# Searching crystals that contain gallium for a chosen mean nearest-neighbour distance

The goal is a crystal with a mean nearest-neighbour distance of 1.972 Å, within 0.030 Å, from a pool of 12 crystals that contain gallium. Calculations with PBE, run in VASP, check the candidates one by one.

The following table lists the known mean atomic mass of each candidate.

```
candidate	structure	mean atomic mass (u)
Ta2GaC	P6_3/mmc	110.9
GaIn3Br3	Pm-3m	93.4
GaInBiAs	P3m1	117.1
AlGaIn2Sb4	Pm	101.7
Sc2Ga2PN3	I4/mmm	37.8
Ga2CO	P-6m2	41.9
GaIn2SbN4	Cm	59.6
AlGaIn3As3N2	Cm	69.4
AlGaIn2N4	Pmm2	47.8
ScAlGa4N6	Cm	36.2
Ga2Te3	Cc	104.4
Sc3GaN4	P6_3mc	32.6
```

Earlier results for crystals that contain gallium show that those with a higher mean atomic mass mostly have a larger mean nearest-neighbour distance. This guides the choice of the next candidate.

Calculated first, GaIn2SbN4 yields a mean nearest-neighbour distance of 2.072 Å.

Since the result is too high, the search turns to Ga2CO, whose mean atomic mass is lower at 41.9 u. Its result is 2.037 Å.

The value is above the target, so the next choice is ScAlGa4N6, with a lower mean atomic mass of 36.2 u, and it gives 1.957 Å.

The value lies within the tolerance, which makes this crystal the answer to the search.